Searching crystals of space group Pm that contain platinum for one with a wanted longitudinal speed of sound

To find, among 11 crystals of space group Pm that contain platinum, the one with a longitudinal speed of sound of 5.16 km/s, within 0.03 km/s, I calculated the candidates one by one using MACE-MPA-0 in MACE 0.3.16.

The table below lists the mean atomic mass of each candidate, which was already known.

```
candidate    mean atomic mass (u)
NiPtSiGe                     88.6
NiPt7Si5Ge3                 111.4
MnFe4Ni3Pt2                  84.5
Ni2PdPtGe4                   88.7
Ni2Pt2SiGe3                  94.2
Pd3PtSi4                     78.3
Ni2Pt2Si3Ge                  83.1
NiPd3Pt2Ge3                 109.6
CoPt3Si3Ge                  100.1
TiNiPt2Si4                   76.1
PdPt3Si4                    100.5
```

Among crystals of space group Pm that contain platinum, a higher mean atomic mass has mostly gone with a lower longitudinal speed of sound in earlier results, which helped decide which candidate to try.

The first candidate was CoPt3Si3Ge, with a longitudinal speed of sound of 4.86 km/s.

To bring the value up, the next candidate needed a lower mean atomic mass, so I took Ni2PdPtGe4 (88.7 u), which gave 4.38 km/s.

The rule of thumb failed for Ni2PdPtGe4, whose result lay further from the target, so the mean atomic mass alone does not settle it. The search continued from that point. Being too low, the result pointed to a crystal with a lower mean atomic mass. That was TiNiPt2Si4, at 76.1 u, with a result of 5.17 km/s.

That matches 5.16 km/s, so this crystal is the one the search was after.